The question here is at which pressure the mean nearest-neighbour distance of Th2BiN2 (I4/mmm) reaches 2.5911 Å, within 0.0020 Å. We answer it with PET-OMat-S calculations in UPET 0.3.1. The available settings are limited to 0, 1, 2 and 4 GPa.

Starting at 0 GPa, the result is 2.6242 Å.
Our current value is too high, and pressure usually brings the atoms closer together. The search therefore moves to 1 GPa, which gives 2.6145 Å.
A linear estimate from the last two runs points to about 3.4 GPa. The nearest setting we can use is 4 GPa, and it gives 2.5901 Å.
This lies within the tolerance around the target of 2.5911 Å, and the search stops after three runs.